# Tuning the minimum direct gap of SiC (R3m) by shear strain between [0001] and [1-100]

The aim is to find the shear strain between [0001] and [1-100] at which the minimum direct gap of SiC (R3m) reaches 2.791 eV, within 0.010 eV. Calculations with PBEsol in Quantum ESPRESSO 7.5 answer this. Only the settings 0, +2.25, +4.5 and +6.75 % were available for the runs.

We begin at 0 %. The result is 2.847 eV. Since the first setting lies at one end of the range, a result that is too high leaves only one side open. The search moves to +2.25 %. This run gives 2.793 eV. The run at +2.25 % gives 2.793 eV, which is close enough to 2.791 eV. This concludes the search.